## Setting the mean nearest-neighbour distance of Ge2SnTeSe2 (Imm2) by variation of shear strain between [001] and [100]

Calculations (PET-OMAD-S, UPET) are used to find at which shear strain between [001] and [100] the mean nearest-neighbour distance of Ge2SnTeSe2 (Imm2) equals 2.7559 Å, to within 0.0007 Å. No settings other than 0, +1.5, +3 and +4.5 % can be run.

The first run is made at 0 %. Result: 2.7652 Å.
+1.5 % was chosen next, because the first run, made at one end of the range, had given a value that was too high and left settings on only one side. It gave 2.7603 Å.
The last two runs, joined by a straight line, put the target near +2.8 %. At +3 %, the nearest available setting, 2.7561 Å is obtained.
The result lies within the tolerance of the target, so the search was ended after three runs.

The runs are summarised in the following table, in order of execution.

| strain (%) | mean nearest-neighbour distance (Å) |
|---|---|
| 0 | 2.7652 |
| 1.5 | 2.7603 |
| 3 | 2.7561 |